Search for a specified minimum direct gap among crystals that contain fluorine

The task is to identify which of 12 crystals that contain fluorine has a minimum direct gap of 4.519 eV, within 0.200 eV. The minimum direct gap is calculated for one candidate at a time with LDA in ABINIT 10.8.3. All crystal structures had been relaxed with PBEsol before the present calculations were made.

The mean atomic masses of the candidates are known beforehand and are tabulated below.

| candidate | mean atomic mass (u) |
|---|---|
| AlF3 (R-3c) | 21.0 |
| BaF2 (fluorite) | 58.4 |
| GaF3 (R-3c) | 31.7 |
| LiNbF6 (R-3) | 26.7 |
| KHF2 (I4/mcm) | 19.5 |
| InF3 (R-3c) | 43.0 |
| CaF2 (fluorite) | 26.0 |
| ScF3 (R-3c) | 25.5 |
| NaAsF4 (Cmcm) | 29.0 |
| KBe2BO3F2 (R-3c) | 17.1 |
| Cs2PtF6 (Fm-3m) | 63.9 |
| BaCdPF (P4/nmm) | 74.9 |

The selection relies on a trend seen in earlier results for crystals that contain fluorine: those with a higher mean atomic mass mostly have a smaller minimum direct gap.

The search begins with ScF3. Its minimum direct gap is calculated as 6.192 eV.

With the result too high, a candidate with a higher mean atomic mass is selected, namely InF3 at 43.0 u. It yields 4.027 eV.

Since the result falls short of the target, the next candidate should have a lower mean atomic mass. This is NaAsF4 (29.0 u), which gives 4.501 eV.

This crystal matches the target of 4.519 eV within the tolerance. The search ends after three runs.